# On the pressure required for a given density in Zn2AsI (P-6m2)

The aim is to find the pressure at which Zn2AsI (P-6m2) has a density of 6.52 g/cm³, to within 0.02 g/cm³. Calculations were carried out with PBEsol in GPAW. Calculations are available only at 0, 0.5, 1 and 2 GPa.

The search begins at 0 GPa, where the result is 6.37 g/cm³.

So far the value is too low. It is known that pressure raises the density. The search therefore continues with 0.5 GPa, and the result is 6.42 g/cm³.

The previous step approached the target without reaching it. A run further along, at 1 GPa, gives 6.48 g/cm³.

The last step went in the right direction but not far enough, so the next run is at 2 GPa, which gives 6.59 g/cm³.

The results for 1 GPa and 2 GPa, which are neighbours among the available settings, lie on opposite sides of 6.52 g/cm³, and neither is within the tolerance. The closest result is that of 1 GPa, namely 6.48 g/cm³. Drawing a straight line between the two results, the target is met at about 1.36 GPa.